A screen of crystals that contain bromine for a chosen band gap

Among 9 crystals that contain bromine, one with a band gap of 4.77 eV, within 0.10 eV, was searched for by calculating candidates one by one with revPBE in GPAW. For the geometries, we relied on an earlier relaxation with r2SCAN.

The table below lists the known mean atomic mass of each candidate.

\begin{tabular}{lrr}
\hline
candidate & structure & mean atomic mass (u) \\
\hline
Pt2BrN & P-4m2 & 121 \\
Cs2AgSbBr6 & Fm-3m & 97 \\
Cs2GeSnBr6 & P4/mmm & 94 \\
CsAuBr3 & I4/mmm & 114 \\
CsSnBr3 & cubic perovskite & 98 \\
Ca4I5Br3 & Cm & 86 \\
Cs2AgBiBr6 & Fm-3m & 106 \\
Cs2YAgBr6 & Fm-3m & 94 \\
CaBr2 & Pnnm & 67 \\
\hline
\end{tabular}

Among crystals that contain bromine, a higher mean atomic mass has mostly gone with a smaller band gap in earlier results. The search was guided by this relation. Starting with CsAuBr3, we obtain a band gap of 0.60 eV. With the value below the target, we turned to Ca4I5Br3, whose mean atomic mass is lower at 86 u, giving 3.65 eV. Next, CaBr2 was chosen for its lower mean atomic mass of 67 u, since the previous value was too low. It yields 4.74 eV. Accordingly, this is the crystal being sought, found after three runs.